## A crystal with a given maximum zone-centre phonon frequency without LO shift among crystals of space group P-3m1

Among 15 crystals of space group P-3m1, one with a maximum zone-centre phonon frequency without LO shift of 647.31 cm⁻¹ (tolerance 20.00 cm⁻¹) is sought. Each candidate is calculated in turn with PBEsol in Quantum ESPRESSO 7.5.

The table lists the mean nearest-neighbour distance of every candidate, as known from earlier calculations.

| candidate | mean nearest-neighbour distance (Å) |
|---|---|
| SrCa2N2 | 2.4601 |
| SrCa2P2 | 2.8931 |
| BaCa2Sb2 | 3.2078 |
| Zr2SN2 | 2.2572 |
| Sc2GaInO6 | 2.0573 |
| SrCa2Se3 | 2.9712 |
| CsRbCl2 | 3.3280 |
| Rb2BaMgP2O8 | 1.8528 |
| SrCa2Sb2 | 3.1579 |
| BaAg2S2 | 2.7115 |
| MgZn2P2 | 2.4621 |
| SrZn2N2 | 2.2145 |
| CsRbBr2 | 3.4790 |
| BaMg2Sb2 | 3.0055 |
| SrCa2As2 | 2.9669 |

Among crystals of space group P-3m1, a larger mean nearest-neighbour distance has mostly gone with a lower maximum zone-centre phonon frequency without LO shift in earlier results, and the choice follows this.

First: Rb2BaMgP2O8, giving 1091.27 cm⁻¹. Above the target, so a larger mean nearest-neighbour distance is needed: BaAg2S2, at 2.7115 Å, gives 258.96 cm⁻¹. By a straight line through the last two results, the target lies at a mean nearest-neighbour distance of about 2.3108 Å, so Zr2SN2 (2.2572 Å) is next: 591.87 cm⁻¹. A straight line through the last two results puts the target at a mean nearest-neighbour distance of about 2.1815 Å. Nearest among those left is SrZn2N2 (2.2145 Å), which gives 459.29 cm⁻¹. The rule of thumb fails for SrZn2N2: its result is further from the target. Mean nearest-neighbour distance does not settle it, so the search continues. Since the value is too low, I pick Sc2GaInO6, whose mean nearest-neighbour distance is smaller at 2.0573 Å. Result: 646.98 cm⁻¹. This crystal is therefore the answer, found after five runs.